In this example we wanted to know at which pressure the minimum direct gap of LiICl2 (R-3m) reached 1.595 eV, within 0.010 eV. We answered this with LDA calculations in FLEUR MaX-R8.1. All structures had been relaxed with PBE+D3(BJ) before we ran the calculations described here. We restricted ourselves to 0, 1.5, 3 and 4.5 GPa, because no calculations could be carried out at any other setting.

Our first run was at 1.5 GPa. It gave 1.702 eV. The value was above the target, but a single run did not show the direction to move in. We tried 3 GPa next and got 1.627 eV. The value moved toward the target but did not reach it. We went further to 4.5 GPa, which gave 1.569 eV. We had run out of settings to try. The two neighbouring settings 3 GPa and 4.5 GPa bracketed the target of 1.595 eV, yet both missed the tolerance. Of the two, 4.5 GPa came closer, giving 1.569 eV. A linear estimate between them put the target at roughly 3.8 GPa.